# Si7C (C2/m): the biaxial strain in the (001) plane required for a given volume per atom

Calculations with MACE-MPA-0 in MACE were used to find the biaxial strain in the (001) plane at which Si7C (C2/m) has a volume per atom of 18.22 Å³, within 0.03 Å³. Calculations are restricted to the settings 0, +0.75, +1.5 and +2.25 %, and no others can be run.

A value of 17.62 Å³ was obtained from the first run, at 0 %. Because the result so far was too low and stretching a crystal usually gives it more volume, +1.5 % was chosen next. It gave 18.02 Å³. A straight line through the last two results gives about +2.25 % for the target. The nearest available setting is +2.25 %, which gave 18.22 Å³. This lies within the tolerance, and the search was stopped after three runs.